One candidate at a time, PBEsol calculations in VASP give the lattice parameter a of 9 crystals with the cubic perovskite structure, until one reaches 5.1894 Å within 0.0600 Å. Each candidate's mean atomic mass is already available, as listed here.

```
candidate	mean atomic mass (u)
NaMoO3	33.39
KNbO3	36.00
MgCrO3	24.86
GdGaO3	54.99
LaAgO3	58.96
RuBiO3	71.61
RbGeI3	107.76
LaCuO3	50.09
LaAuO3	76.78
```

For crystals with the cubic perovskite structure, previous calculations show a trend: the mean atomic mass and the lattice parameter a mostly rise together. A higher mean atomic mass therefore suggests a larger lattice parameter a.

First comes NaMoO3, whose lattice parameter a is 3.8624 Å.

Since the value falls short of the target, RuBiO3 follows, with a higher mean atomic mass of 71.61 u. It yields 3.9273 Å.

The last value is too low. A higher mean atomic mass points to RbGeI3, at 107.76 u, which gives 5.8072 Å.

The last value is too high. A lower mean atomic mass points to LaAuO3, at 76.78 u, which gives 4.1027 Å.

No crystal meeting the condition was found in four runs. Taken together with the guiding rule, the results narrow the wanted mean atomic mass to the interval between 76.78 u and 107.76 u. The untried candidates all lie outside it, so the search ends. The closest value obtained was 5.8072 Å, for RbGeI3.